Adjustment of share of Li replaced by La toward a set volume per atom for LiAg (CsCl type)

The aim was to find the share of Li replaced by La at which the volume per atom of LiAg (CsCl type) reached 23.272 Å³, within 0.600 Å³. Calculations with PET-OMAD-S in UPET 0.3.1 were used. Runs were possible only at 0, 25, 50, 75 and 100 %.

Run 1 was made at 0 % and gave 15.000 Å³.

The search opened at an extreme setting. The value there was under the target, so the next run moved inward to 25 %, which yielded 19.770 Å³.

A straight line through the last two runs reached the target at about 43 %. The nearest available setting, 50 %, gave 22.922 Å³.

This was within the tolerance, and the search for 23.272 Å³ ended after three runs.